**Locating the biaxial strain in the (0001) plane at which Al5InN6 (P3m1) reaches a target band gap**

Target: a band gap of 2.62 eV for Al5InN6 (P3m1), within 0.01 eV. Variable: biaxial strain in the (0001) plane. Method: HSE06@PBE in GPAW. All crystal structures come from a prior relaxation with LDA. Runs are available only at -2.4, -1.6, -0.8 and 0 %.

Run 1 at 0 % yields 2.77 eV.

Run one sat at the edge of the available settings and came out too high. With one side left to search, −1.6 % is next. Result: 2.62 eV.

This meets the target. Result: −1.6 %, 2.62 eV, after two runs.